Calculations with PBEsol in the unnamed code are used to find a biaxial strain in the (010) plane for AlInSbN (Cm). At that setting, the density should equal 5.98 g/cm³ within 0.02 g/cm³. The choice of setting is limited. A run can be made at -2, -1, 0, +1 and +2 % only.

The first setting is 0 %. It gives 5.89 g/cm³. The current value is too low. We recall that stretching a crystal usually lowers its density. This points to −1 % as the next setting, and the calculation gives 5.98 g/cm³. This lies within the tolerance of the target, so the search ends.